Calculations with PBEsol, run in Quantum ESPRESSO 7.5, are used here to find the biaxial strain in the (100) plane that brings the lattice thermal conductivity at 300 K of BPO4 (I-4) to 45.4 W/(m K) within 0.9 W/(m K). The search is confined to -1.5, 0, +1.5 and +3 %, as these are the only settings at which runs can be made.

To begin with, a calculation at 0 % yields 47.4 W/(m K).
With the value too high and no direction yet known, the next calculation goes to −1.5 %. It returns 48.5 W/(m K).
The last two points, joined by a straight line, suggest about +2.7 %. Taking the nearest setting, +3 %, the result is 38.8 W/(m K).
Since 0 % and +3 % bracket the target, +1.5 %, which lies between them, comes next. The result is 42.8 W/(m K).
Neither 0 % nor +1.5 % lands within the tolerance, although these neighbouring settings give results on either side of 45.4 W/(m K). The nearer one is 0 %, with 47.4 W/(m K). Interpolating in a straight line, the target would be reached at about +0.7 %.